# Dependence of the density of PbSe (rock salt) on share of Se replaced by S

At which share of Se replaced by S does the density of PbSe (rock salt) come to 7.734 g/cm³, within a tolerance of 0.030 g/cm³? This is established through calculations with rVV10+SOC using the unnamed plane-wave code. Only the settings 0, 25, 50, 75 and 100 % are accessible to calculation.

An initial calculation at 75 % yields 7.431 g/cm³. The result lies below the target. Since one run alone does not show which way to go, a further calculation follows at 100 %. It yields 7.282 g/cm³.

A straight line through the last two runs reaches the target at about 24 %. The nearest available setting is 25 %, which gives 7.719 g/cm³. The value falls within the accepted tolerance, which brings the search to an end after three runs.

The complete set of runs is given in the table below, in chronological order.

| share replaced (%) | density (g/cm³) |
|---|---|
| 75 | 7.431 |
| 100 | 7.282 |
| 25 | 7.719 |